This search seeks the strain along [0001] under uniaxial stress at which the band gap of BaTiO3 (R3m) equals 3.76 eV within 0.03 eV, computed with HSE06 in VASP. Before these calculations, each structure was relaxed with PBEsol. The accessible settings are restricted to -3, -1.5, 0, +1.5 and +3 %.

At +1.5 %, the result is 3.85 eV. This is too high, and one run does not show the direction, so a second run follows at +3 %. It gives 3.97 eV.

Linear estimation puts the target at about +0.4 %. The nearest setting available is 0 %, giving 3.74 eV. This is within tolerance of the target, and no further runs are needed.

The table below lists every run in chronological order.

| strain (%) | band gap (eV) |
|---|---|
| 1.5 | 3.85 |
| 3 | 3.97 |
| 0 | 3.74 |